Among 14 crystals of space group Pm-3m, we look for a minimum direct gap of 6.0 eV within 0.2 eV, computing each candidate with HSE06@PBE in GPAW. We first relax all structures with PBEsol and then run the calculations on them. The mean atomic mass is already known for every candidate. The table lists it:

| candidate | mean atomic mass (u) |
|---|---|
| Ca3BiCl3 | 62.22 |
| Sr3PN | 61.57 |
| Ca3PCl3 | 36.79 |
| Ca3SbCl3 | 49.76 |
| Ca3NF3 | 27.32 |
| Ca3AsCl3 | 43.07 |
| Ca3SbN | 51.20 |
| Li3ClO | 14.45 |
| Ca3NCl3 | 34.37 |
| Ca3PN | 33.04 |
| Ca3PF3 | 29.74 |
| K3TeF | 52.78 |
| Mg3TeC | 42.51 |
| Li3BrO | 23.34 |

Among crystals of space group Pm-3m, a higher mean atomic mass has mostly gone together with a smaller minimum direct gap in earlier results, and the search makes use of this.

We start with K3TeF. The calculation gives 3.4 eV. Since the result is too low, we go to a lower mean atomic mass: Ca3PF3, at 29.74 u, gives 3.4 eV. To raise the result, we pick Li3ClO, whose mean atomic mass is lower at 14.45 u. The calculation gives 6.5 eV. Since the result is too high, we go to a higher mean atomic mass: Li3BrO, at 23.34 u, gives 6.0 eV. The value meets the target of 6.0 eV within the tolerance, so this crystal is the one we want.